Density of Pt2SiGe (Pmc2_1) as a function of strain along [010] under uniaxial stress

For Pt2SiGe (Pmc2_1), the strain along [010] under uniaxial stress is varied until the density lies within 0.004 g/cm³ of 12.730 g/cm³. The density at each setting is calculated with MACE-MPA-0 in MACE. Runs are available only at -1.5, -0.75, 0, +0.75 and +1.5 %.

Run 1 at 0 %: 12.775 g/cm³. Because stretching a crystal usually lowers its density, a value that is too high calls for a move toward +0.75 %. That run gives 12.753 g/cm³. A linear estimate from the last two runs puts the target near +1.53 %. The closest setting available is +1.5 %, and it yields 12.729 g/cm³. The result matches the target of 12.730 g/cm³ within the tolerance, so the search stops after three runs.

The table below lists all runs described above in the order in which they were made.

| strain (%) | density (g/cm³) |
|---|---|
| 0 | 12.775 |
| 0.75 | 12.753 |
| 1.5 | 12.729 |